**A search over pressure for a chosen volume per atom of CsGaO2 (Fd-3m)**

This search concerned the pressure needed for CsGaO2 (Fd-3m) to reach a volume per atom of 16.3 Å³, within 0.1 Å³. The volume per atom was calculated with PBEsol, using ABINIT. Only the settings 0, 5, 10 and 15 GPa were available for the runs.

At 0 GPa, the first run gave 18.5 Å³.

The result up to this point had been too high. As pressure lowers the volume per atom, 5 GPa lay on the side that should correct this, and it gave 17.6 Å³.

Drawing a straight line through the last two results placed the target near 12.2 GPa. The closest setting available was 10 GPa, and it gave 16.9 Å³.

A linear estimate from the last two runs put the target at about 14.3 GPa, so the next run was made at the nearest available setting, 15 GPa. It gave 16.3 Å³.

Since this fell within the tolerance, the search stopped after four runs.

The runs were recorded as follows, listed in the order of execution.

| pressure (GPa) | volume per atom (Å³) |
|---|---|
| 0 | 18.5 |
| 5 | 17.6 |
| 10 | 16.9 |
| 15 | 16.3 |